Task: determine the pressure for which the lattice parameter a of Ge (diamond) equals 5.51 Å to within 0.01 Å, using PBEsol calculations in GPAW. The available settings are 0, 2, 4 and 8 GPa. Runs cannot be performed anywhere else.

The first run, at 0 GPa, gives 5.69 Å. The current result is too high. Given that pressure usually shortens the lattice parameters, 2 GPa is the sensible next choice, and it yields 5.64 Å. A straight line through the two latest results meets the target near 7.2 GPa, so the next run is at 8 GPa: 5.51 Å. This is within the tolerance of the target, so the search ends here.